**Screening crystals of three elements by bulk modulus**

Calculations with Stillinger-Weber in LAMMPS 22 Jul 2025, made for one candidate at a time, are to find which of 11 crystals of three elements has a bulk modulus of 59.6 GPa, within 1.0 GPa.

Earlier calculations give the mean nearest-neighbour distance of each candidate, as listed below.

```
candidate,mean nearest-neighbour distance (Å)
Cd4TeS3 (P3m1),2.55
ZnHg3Te4 (Cm),2.72
CdHg2Te3 (C222),2.80
Zn3Te2S (C222),2.47
Cd4HgS5 (I-4),2.53
Cd2TeSe (P-4m2),2.68
Cd6SeS5 (Cm),2.53
Zn3CdSe4 (P-4m2),2.48
ZnHg3S4 (P6_3mc),2.42
Zn2HgSe3 (Imm2),2.49
Cd5HgTe6 (P3m1),2.80
```

Since earlier results for crystals of three elements mostly pair a larger mean nearest-neighbour distance with a lower bulk modulus, the candidates are chosen accordingly.

The search starts with Cd5HgTe6, which gives 42.6 GPa. This is too low, so a crystal with a smaller mean nearest-neighbour distance comes next: Cd4TeS3, with a mean nearest-neighbour distance of 2.55 Å. It gives 56.3 GPa. A straight line through the last two results suggests a mean nearest-neighbour distance near 2.49 Å. Zn2HgSe3, at 2.49 Å, is the nearest remaining candidate and yields 59.7 GPa. The result agrees with 59.6 GPa within the tolerance, which identifies this crystal as the one sought.